This record asks which of 11 crystals of space group P1 that contain phosphorus has a shear modulus of 110.73 GPa, to within 3.00 GPa. The shear modulus is calculated for one candidate at a time with PET-OMat-S in UPET.

Previous calculations supply the formation energy of each candidate, shown in the table that follows.

```
candidate       formation energy (eV/atom)
TaNbP2                             -0.9542
AlGa4InAs3P3                       -0.3573
PtPb3P2                            -0.0112
Al5Ga2InAs2P6                      -0.4842
AlGa3Sb2P6                         -0.1708
Ta3Nb3P4N2                         -0.7435
Al3Ga2In3As2P6                     -0.3936
Al3Ga3AsP5                         -0.5010
Ta3Nb3P2N4                         -0.7730
Ni4Bi3AsP4                         -0.1111
AlGa3In4As4P4                      -0.3044
```

Earlier results for crystals of space group P1 that contain phosphorus show that those with a higher formation energy mostly have a lower shear modulus, and this guided the choice of candidates.

The search begins with AlGa3In4As4P4, whose shear modulus comes out at 34.24 GPa.

Too low. Moving to a lower formation energy, the search takes TaNbP2, at -0.9542 eV/atom, which returns 111.84 GPa.

The search ends with this crystal, whose result is within the tolerance.